It is to be found which of 11 crystals of space group P6_3/mmc reaches a product of resistivity and mean free path of 17.85 ×10⁻¹⁶ Ω m² to within 0.40 ×10⁻¹⁶ Ω m². For this, PBEsol calculations in the unnamed code are run on one candidate at a time. For each candidate, the volume per atom has been determined in earlier calculations. These values are collected in the table below.

| candidate | volume per atom (Å³) |
|---|---|
| RuB2 | 8.8 |
| Rh | 13.5 |
| LiGaAs | 16.9 |
| Au | 17.0 |
| LiGaSb | 20.3 |
| YZnSn | 21.7 |
| LaIn2 | 27.1 |
| SrPtAs | 23.1 |
| Zr2S | 19.7 |
| LiAgGe | 16.4 |
| Cu | 11.3 |

Among crystals of space group P6_3/mmc, a larger volume per atom has mostly been found together with a larger product of resistivity and mean free path in earlier results. The choice of the next candidate is guided by this.

A first calculation was made for YZnSn, giving 16.83 ×10⁻¹⁶ Ω m².

The value is too low. The search moves to a larger volume per atom. For SrPtAs, with 23.1 Å³, the result is 14.66 ×10⁻¹⁶ Ω m².

Contrary to the rule of thumb, SrPtAs gave a value further from the target, which shows that the volume per atom does not decide the matter alone. The search was then continued. To bring the result up, a candidate with a larger volume per atom is needed. The next calculation is for LaIn2, with a volume per atom of 27.1 Å³, and gives 17.59 ×10⁻¹⁶ Ω m².

This crystal is therefore taken to be the one sought, and the search is concluded after three runs.